My aim is a crystal among 12 films that contain silicon with an ionisation energy of 6.56 eV, give or take 0.20 eV. I run r2SCAN calculations in VASP for one candidate after another. I did not relax the structures in this step. They come from an earlier relaxation with PBEsol.

The table below gives the band gap of each candidate, as known from earlier calculations.

```
candidate       crystal structure             film  band gap (eV)
MgSiAs2(110)                I-42d           10.5 Å            1.1
Hf3SiO8(010)                 Cmmm            9.9 Å            2.7
SiGe7(001)                   C2/m  8.0 Å, H-capped            1.4
Si2Ge3C(010)                   Cm            7.2 Å            0.3
SiGeO4(010)                Pmn2_1           17.3 Å            3.8
CaMgSi(010)                  Pnma            8.8 Å            0.5
Si5C(100)                   I-4m2  7.1 Å, H-capped            0.3
Mg6SiGe2(001)                Immm           13.5 Å            0.6
Li2CdSiO4(100)               C2/m           14.4 Å            2.3
Si3SnC4(11-20)               P3m1            8.0 Å            0.7
TiSiO4(100)                Pmn2_1            8.4 Å            2.6
Si3GeC2(100)                 Imm2            9.6 Å            0.7
```

Earlier results for films that contain silicon indicate that the ionisation energy tends to be higher when the band gap is larger, so I chose candidates with this in mind. First I calculated MgSiAs2(110), and the ionisation energy is 5.42 eV. The value is below the target. I therefore chose Li2CdSiO4(100), with its larger band gap of 2.3 eV, and got 2.84 eV. Against the rule of thumb, Li2CdSiO4(100) took the result further from the target. The band gap is clearly not the only factor, and the search goes on. Since the result is too low, I moved to SiGeO4(010), whose band gap is larger at 3.8 eV. The result is 8.81 eV. The value is above the target. I therefore chose TiSiO4(100), with its smaller band gap of 2.6 eV, and got 6.52 eV. This is the crystal I was looking for, so the search ends after four runs.